Question: which of 12 crystals that contain aluminium has a mean nearest-neighbour distance of 2.402 Å, within 0.020 Å? The mean nearest-neighbour distance is calculated with PBEsol in the unnamed code, one candidate at a time. Each candidate's mean atomic mass, known in advance, is given below.

| candidate | structure | mean atomic mass (u) |
|---|---|---|
| Al3BAs4 | P3m1 | 48.93 |
| Al2GaInBAs5 | R3m | 62.39 |
| Sc3AlN4 | P4/mmm | 27.23 |
| LuYAl2O6 | Imm2 | 41.38 |
| NbAl2Co8W | P3m1 | 66.85 |
| La2YAlO6 | P4/mmm | 48.97 |
| ScAlIn4As5N | P3m1 | 76.65 |
| AlGa2InAsP3 | Cm | 56.14 |
| TiNbAl5Cu2Rh5 | P4mm | 65.52 |
| Nb2AlN | R-3m | 56.70 |
| Al6Cu5Ag | Pmmm | 48.96 |
| AlGa3As2N2 | Cmm2 | 51.75 |

Earlier results for crystals that contain aluminium show that those with a higher mean atomic mass mostly have a larger mean nearest-neighbour distance. This guides the choice.

Starting with LuYAl2O6, the calculation gives 1.948 Å. To raise the result, the next crystal has a higher mean atomic mass: NbAl2Co8W, 66.85 u, giving 2.408 Å. The search is over: this is the crystal sought. Total: two runs.